We search among 12 germanium-doped crystals for one with a substitution energy of 2.67 eV. A difference of 0.20 eV is allowed. Each candidate is calculated in turn with HSE06 in the unnamed code.

Below is the distance to the site's neighbours of each candidate, as found in earlier calculations.

| candidate | crystal structure | defect | mean distance to neighbours (Å) |
|---|---|---|---|
| Cu2ZnSnS4 | I-42m | Ge-doped, cell of 32 atoms | 2.580 |
| Zr5Si3 | P6_3/mcm | Ge-doped, cell of 48 atoms | 2.938 |
| SnPb3Se4 | Pmn2_1 | Ge-doped, cell of 32 atoms | 3.014 |
| Nb3Si | Pm-3n | Ge-doped, cell of 32 atoms | 2.873 |
| Ta2GaC | P6_3/mmc | Ge-doped, cell of 32 atoms | 2.380 |
| BeS | zinc blende | Ge-doped, cell of 54 atoms | 2.273 |
| CdSnO3 | Pnma | Ge-doped, cell of 40 atoms | 1.940 |
| Ti10Ga6C | P-31m | Ge-doped, cell of 51 atoms | 2.825 |
| Pd5SnP | P4/mmm | Ge-doped, cell of 28 atoms | 2.802 |
| Cu3Sn | P6_3/mmc | Ge-doped, cell of 24 atoms | 2.676 |
| GaCd2AgTe4 | I-42m | Ge-doped, cell of 32 atoms | 2.745 |
| TaAl5Rh4 | P4/mmm | Ge-doped, cell of 40 atoms | 2.550 |

Earlier results for germanium-doped crystals show a pattern. Those with a larger distance to the site's neighbours mostly have a lower substitution energy. We use this to choose the next candidate.

First we calculate Ge-doped GaCd2AgTe4. Its substitution energy is 1.68 eV.

This lies below the target. So we move to a smaller distance to the site's neighbours. Ge-doped Cu2ZnSnS4 has 2.580 Å and gives 2.56 eV.

So this is the crystal we were looking for.